Adjusting the biaxial strain in the (0001) plane to obtain a given density in Al2O3 (R-3c)

The aim here is to find the biaxial strain in the (0001) plane that gives Al2O3 (R-3c) a density of 4.10 g/cm³ within 0.01 g/cm³. All calculations were done with rigid-ion Morse in LAMMPS 22 Jul 2025. Only -0.5, 0, +0.5 and +1 % can be used as settings.

At +1 %, the first calculation yields 4.01 g/cm³. At this point the result was too low. It is known that stretching a crystal usually lowers its density, so the next run used +0.5 % and gave 4.03 g/cm³. The last step went in the right direction but not far enough, so I continued to 0 %. It gives 4.06 g/cm³. A straight line through the last two runs reaches the target at about -0.67 %. The nearest available setting is -0.5 %, which gives 4.09 g/cm³. This falls within the tolerance, which ends the search after four runs.

All runs discussed above are listed in the table that follows, from first to last.

\begin{tabular}{lr}
\hline
strain (\%) & density (g/cm³) \\
\hline
1 & 4.01 \\
0.5 & 4.03 \\
0 & 4.06 \\
-0.5 & 4.09 \\
\hline
\end{tabular}